## Screening crystals of space group Cm for a target band gap

Among 11 crystals of space group Cm, we look for one with a band gap within 0.080 eV of 0.470 eV. Calculations with rev-vdW-DF2 in CP2K are run for one candidate at a time. The crystal structures were relaxed beforehand with PBEsol.

We already know the mean atomic mass of each candidate. The values are these:

| candidate | mean atomic mass (u) |
|---|---|
| ScGaO3 | 32.54 |
| Ta2Mo2AsP3 | 90.21 |
| ScInN2 | 46.95 |
| Al2Ga9InN12 | 40.18 |
| SnPBr | 76.53 |
| Sn2P2IBr | 84.36 |
| Sn4P4I3Br | 88.28 |
| AlGa9In2N12 | 43.84 |
| W2MoSi4Ge2 | 80.14 |
| Si5Ge6Sn | 57.91 |
| Al5GaAs4P2 | 47.19 |

The choice is guided by earlier results for crystals of space group Cm, in which a higher mean atomic mass mostly comes with a smaller band gap. Our first choice is W2MoSi4Ge2, and its band gap is 0.000 eV. Too low. A lower mean atomic mass should help, so the next candidate is SnPBr, with a mean atomic mass of 76.53 u. It gives 0.303 eV. Since the value is too low, we choose Si5Ge6Sn, whose mean atomic mass is lower, at 57.91 u. Its result is 0.328 eV. The value falls short of the target, which points to a crystal with a lower mean atomic mass. Al5GaAs4P2 has 47.19 u, and its calculation gives 1.528 eV. To summarize the outcome: the wanted crystal should have a mean atomic mass between 47.19 u and 57.91 u, judging by the results and by the rule used throughout. None of the untried candidates lies there, so the search stops without a match. For reference, the closest value is 0.328 eV, found for Si5Ge6Sn.